This search looks among 11 films with (10-10) faces for an ionisation energy of 4.51 eV within 0.06 eV. Candidates are taken one by one, and each is calculated with PBEsol in VASP.

From earlier calculations we already know the band gap of every candidate, as the following table shows.

```
candidate	crystal structure	film	band gap (eV)
SnPb2Te2Se(10-10)	P-3m1	15.4 Å	0.42
Ga3As2P(10-10)	P6_3mc	6.8 Å	1.05
Mg3ZnO4(10-10)	–	12 Å, Zn at the surface	2.14
SiGe5C6(10-10)	P31m	14.3 Å	0.29
GaSb(10-10)	wurtzite	11.2 Å	0.37
CdSe(10-10)	wurtzite	11.2 Å	1.13
Al6SbAs5(10-10)	P31m	18.3 Å	1.23
Cs2MgCdBr6(10-10)	P-3m1	13.1 Å	3.37
SiGe(10-10)	wurtzite	10.1 Å, H-capped	0.73
HgTe(10-10)	wurtzite	4.0 Å	0.97
Cd3Te2Se(10-10)	–	12 Å, Se at the surface	1.14
```

We can use a trend from earlier results for films with (10-10) faces: those with a larger band gap mostly show a higher ionisation energy.

The search begins with Al6SbAs5(10-10), for which the ionisation energy is 5.15 eV. The value is too high. SiGe5C6(10-10), whose band gap is smaller at 0.29 eV, comes next and gives 4.52 eV. The result is within the tolerance, so this is the crystal we were looking for.